# The strain along [001] under uniaxial stress at which Cs2MnS2 (Ibam) attains a given uniaxial stress

The task is to find the strain along [001] under uniaxial stress that brings the uniaxial stress of Cs2MnS2 (Ibam) to -0.65 GPa, within 0.10 GPa, with PET-OMat-S+D3(BJ) calculations in UPET 0.3.1. Calculations are available only at -2, -1, +1 and +2 %.

Starting at -1 %, the result is -0.44 GPa. It is known that more stretching needs more tensile stress. As the current value is too high, the next run uses -2 % and gives -0.92 GPa. Between the neighbouring settings -2 % and -1 % the value passes through the target of -0.65 GPa, but neither result is within the tolerance. Of the two, -1 % comes closest, with -0.44 GPa. Interpolating linearly, the target would be reached near -1.4 %.